Tuning the minimum direct gap of Al3InO6 (R3) through the biaxial strain in the (0001) plane

The aim of this part of the work was to locate the biaxial strain in the (0001) plane for which the minimum direct gap of Al3InO6 (R3) equals 3.828 eV within a tolerance of 0.030 eV. The calculations were carried out with PBEsol in GPAW 26.7.0. Since runs are possible only at -1.2, 0, +1.2 and +2.4 %, the answer is restricted to these values.

We began at 0 %, where the calculation yields 3.730 eV.

This value is too low, and since a single run does not show in which direction to proceed, a second calculation was performed at +2.4 %, giving 3.321 eV.

The previous step took the value further from the target, and the next calculation was therefore made at −1.2 %, on the other side. It yields 3.849 eV.

This is close enough to the target of 3.828 eV to fall within the tolerance, which ended the search.

If one interpolates between the runs, the target of exactly 3.828 eV is reached near −0.99 %.